Which of 14 films that contain magnesium has a work function of 4.12 eV, within 0.05 eV? We calculate the work function one candidate at a time with PBE in VASP. Earlier work has given us the mean nearest-neighbour distance for all candidates, shown in the following table.

\begin{tabular}{lrrr}
\hline
candidate & crystal structure & film & mean nearest-neighbour distance (Å) \\
\hline
Mg2AgAu(111) & – & 7 Å, Mg at the surface & 2.92 \\
MgFeB4(11-20) & P6/mmm & 7.5 Å & 1.91 \\
MgAl4(10-11) & R-3m & 5.0 Å & 2.67 \\
Mg5In(10-10) & P-62m & 14.4 Å & 3.13 \\
Mg4CdPb(110) & – & 10 Å, Cd at the surface & 2.94 \\
CaMg(100) & Cmmm & 7.8 Å & 3.26 \\
Mg4CdAg5(110) & P4/mmm & 9.5 Å & 2.86 \\
MgNi2AgGe2(100) & Pmn2\_1 & 8.1 Å & 2.47 \\
Mg3Zn5Cd2(100) & – & 8 Å, Cd at the surface & 2.77 \\
Mg3Au(0001) & P-3c1 & 8.6 Å & 2.79 \\
SrMg2(10-10) & P6\_3/mmc & 5.6 Å & 3.27 \\
MgB2(11-20) & P6/mmm & 4.6 Å & 1.91 \\
Mg2Zn(001) & C2/c & 7.5 Å & 2.93 \\
MgMn2Ir(100) & Ama2 & 9.0 Å & 2.65 \\
\hline
\end{tabular}

Earlier results for films that contain magnesium show that those with a larger mean nearest-neighbour distance mostly have a smaller work function. We use this to guide the choice.

1. First up is Mg2AgAu(111). Its work function is 3.99 eV.
2. With the result below the target, the next choice is Mg3Au(0001), which has a smaller mean nearest-neighbour distance of 2.79 Å. Its result is 3.32 eV.
3. Against expectation, Mg3Au(0001) ends up further from the target. The mean nearest-neighbour distance is only part of the picture, and the search continues. Since the result is below the target, we pick a crystal with a smaller mean nearest-neighbour distance, namely MgFeB4(11-20) (1.91 Å). It gives 4.27 eV.
4. That is too high, so the next candidate should have a larger mean nearest-neighbour distance: MgNi2AgGe2(100), with 2.47 Å. It gives 4.39 eV.
5. The result for MgNi2AgGe2(100) moved away from the target, against the rule of thumb, so the mean nearest-neighbour distance is not all that counts. The search goes on. We need to come down, so we try a larger mean nearest-neighbour distance: MgAl4(10-11) at 2.67 Å, which gives 4.01 eV.
6. From a straight line through the last two points, the target should sit at a mean nearest-neighbour distance of about 2.61 Å. MgMn2Ir(100), at 2.65 Å, is the closest one left and gives 4.16 eV.

With this result within the tolerance, we have found our crystal after six runs in total.